The aim here is to find the strain along [001] under uniaxial stress at which the volume per atom of Mg2GaAgTe4 (I-42m) reaches 32.413 Å³, within 0.020 Å³. The calculations use r2SCAN in the unnamed plane-wave code. Calculations were possible only at 0, +1.5, +3 and +4.5 %.

The search begins at +3 %, with a result of 32.471 Å³.

The value so far is too high. Since stretching a crystal usually gives it more volume, the next setting should lie on the side that corrects this, so we try +1.5 %, which gives 32.364 Å³.

The search ends without a match. The target of 32.413 Å³ falls between the results for the neighbouring settings +1.5 % and +3 %, but both miss it by more than the tolerance. Of the two, +1.5 % comes closest with 32.364 Å³, and a straight line between them meets the target at about +2.2 %.